This part asks at which biaxial strain in the (10-10) plane the strain normal to the plane of MgTe (NiAs type) comes to 1.412 %, with a tolerance of 0.200 %. To answer this, calculations were run with SevenNet-l3i5+D3(BJ) in SevenNet 0.13.0. Only a fixed set of settings is available for the runs, namely -2, -1, +1 and +2 %.

At −2 %, the first calculation gives 1.981 %. Because a crystal that is stretched in a plane usually gets thinner across it, and the value at this point is too high, it makes sense to move to +1 %. This run gave −0.960 %. Drawing a straight line through the last two results puts the target at about −1.4 %. The closest available setting is −1 %, and there the value is 0.980 %. The search ends without a match. The results for −2 % and −1 % bracket the target of 1.412 %, but both are outside the tolerance, and there is no setting between them. The nearest result is 0.980 %, from −1 %. Drawing a straight line between the two results gives an estimate of about −1.4 % for the target.